Setting pressure to reach a chosen elastic constant C44 in Ru (hcp)

This brief records a search for the pressure that brings the elastic constant C44 of Ru (hcp) to 209.6 GPa, to within 1.0 GPa, using PBEsol as implemented in VASP 6.6.1. The admissible settings are limited to 0, 3, 6 and 9 GPa.

At 0 GPa, the initial calculation yields 206.0 GPa.

An extreme setting was used for the first run, and the resulting value fell short of the target. The remaining settings all lie on one side of it. Of these, 6 GPa came next and gave 217.2 GPa.

The straight line through the previous two results meets the target at about 1.9 GPa. Taking the nearest available setting, 3 GPa, the value obtained is 211.7 GPa.

No available setting meets the tolerance. The target of 209.6 GPa lies between the results for 0 GPa and 3 GPa, which are neighbouring settings, yet neither result is close enough. The nearest is 3 GPa, with 211.7 GPa. Linear interpolation between the two results reaches the target at about 1.9 GPa.